Using GPAW 26.7.0 with HSE06@PBE, we change the thickness of a film with (11-20) faces for AlInAsP (R3m) until its band gap lies within 0.1 eV of 1.9 eV. Geometries come from an earlier relaxation with PBEsol. Runs can be done only at 4.1, 8.1, 12.2 and 16.3 Å.

The first run, at 16.3 Å, gives 1.5 eV.

An extreme setting was tried first. Its result falls short of the target, which leaves settings on one side only. Next: 12.2 Å, with 1.6 eV.

The change helped but was not enough. At 8.1 Å, further along, the result is 1.9 eV.

The result is close enough to 1.9 eV, and the search ends here.